Which biaxial strain in the (001) plane brings the density of W3MoO12 (Pmm2) to 6.067 g/cm³, within 0.008 g/cm³? Calculations with MACE-MPA-0, carried out in MACE, settle this. The settings open to calculation are -2.4, -1.6, -0.8 and 0 %.

At 0 %, the calculation yields 6.007 g/cm³. The current value is too low. Since stretching a crystal usually lowers its density, the setting should move accordingly. The next run uses -1.6 %. Its value is 6.113 g/cm³. The last two runs define a straight line. It meets the target at roughly -0.91 %, so the next run is at -0.8 %. The value is 6.062 g/cm³. This meets the target of 6.067 g/cm³. The setting is -0.8 %, with a value of 6.062 g/cm³, found after three runs.